This search looks for the pressure that brings the minimum optical phonon frequency of TiH2 (fluorite) to 1196 cm⁻¹, to within 4 cm⁻¹, using PBE calculations in VASP. The set of permitted settings is limited to 0, 3, 6 and 9 GPa.

The initial run is made at 0 GPa and gives 1108 cm⁻¹. Only settings on one side of the first run remain, since that run sat at the end of the range and fell below the target. Running 3 GPa gives 1140 cm⁻¹. Drawing a straight line through the last two results puts the target near 8.2 GPa. The next run uses 9 GPa and gives 1198 cm⁻¹. That lies within the tolerance, which ends the search.